### Locating a wanted electron affinity among films with (001) faces

We look for the crystal among 16 films with (001) faces whose electron affinity is 1.396 eV, within 0.100 eV, and calculate the electron affinity of one candidate at a time with PBEsol in SIESTA 5.4.2.

Previous calculations fix the band gap of every candidate. The table below gathers these results.

```
candidate	crystal structure	film	band gap (eV)
BaLaScHfO6(001)	–	9 Å, Sc at the surface	3.638
TaAlO4(001)	P2/c	9.8 Å	2.894
PtI2(001)	P2_1/c	6.8 Å	0.321
NaTaO3(001)	Pnma	10.9 Å	2.846
ZrSiO4(001)	I4_1/a	7.8 Å	4.087
GeTe(001)	rock salt	8.5 Å	0.411
SiGeO4(001)	P2_1/c	7.0 Å	2.833
NaClO4(001)	Cmcm	3.6 Å	5.785
AgCl(001)	rock salt	5.4 Å	1.629
BaLaYHfO6(001)	–	9 Å, Y at the surface	3.594
TaAgS3(001)	Pnma	12.3 Å	0.420
NaCl(001)	rock salt	11.2 Å	5.237
HfGeO4(001)	I4_1/a	10.5 Å	3.716
SrMgO2(001)	Pnma	5.4 Å	2.832
SiGeSn(001)	C2/m	5.3 Å, H-capped	1.311
PtP2(001)	Pa-3	5.7 Å	0.514
```

The choice follows a trend from earlier results for films with (001) faces: those with a larger band gap mostly have a smaller electron affinity.

First in line is AgCl(001), with a calculated electron affinity of 4.492 eV. The value lies above the target, and NaClO4(001), with a larger band gap of 5.785 eV, comes next. The calculation yields 1.427 eV. This crystal fits the target of 1.396 eV, and the search concludes after two runs in total.